## Dependence of the in-plane stress of TiO2 (I4_1/amd) on biaxial strain in the (001) plane

This section locates, by PBEsol calculations in VASP 6.6.1, the biaxial strain in the (001) plane for which the in-plane stress of TiO2 (I4_1/amd) equals -5.0 GPa within 0.6 GPa. Calculations are available only at -2, -1, +1 and +2 %.

At -1 %, the first calculation yields -2.7 GPa.
It is known that more stretching needs more tensile stress. As the result was too high, the search moved to -2 % and obtained -5.4 GPa.
This result lies within the tolerance, which ends the search after two runs.
Exactly -5.0 GPa would follow at about -1.85 %, by interpolation between the runs.